## A hunt through crystals that contain oxygen for a target effective hole mass

Which of 10 crystals that contain oxygen has an effective hole mass of 1.9 mₑ, within 0.1 mₑ? To find out, we calculate the effective hole mass with PBEsol in GPAW, one candidate at a time. Previous calculations provide a starting point: the band gap of each candidate, shown here.

```
candidate         structure  band gap (eV)
ZrTiPb2O6              I4/m          2.043
GeC2O6                 C222          4.046
Ca2Ta2O7              Fd-3m          2.363
YBO3       cubic perovskite          3.018
HfSn2O6               P-3m1          1.535
GeAsO3                Fm-3m          0.601
Y3AlO6                   Cm          3.781
CaCdC2O6                R-3          3.552
Lu2TaNbO8                P2          3.518
HfTiSi2O8              Imm2          1.860
```

Previous results give us a rule of thumb for crystals that contain oxygen. When their band gap is larger, their effective hole mass is mostly larger too, and this guides the choice. Y3AlO6 goes first, and its effective hole mass comes out at 2.7 mₑ. The value lies above the target. A crystal with a smaller band gap should help, so Ca2Ta2O7 (2.363 eV) is next, giving 1.6 mₑ. A straight line through the last two results puts the target at a band gap of about 2.750 eV. Of the crystals left, YBO3 comes closest, at 3.018 eV, and it gives 0.7 mₑ. So YBO3 went the wrong way. The rule of thumb does not always hold, and the band gap is only part of the picture. Since the value falls short, we look for a larger band gap and choose CaCdC2O6, with 3.552 eV. Its result is 1.9 mₑ. This is the crystal we were looking for.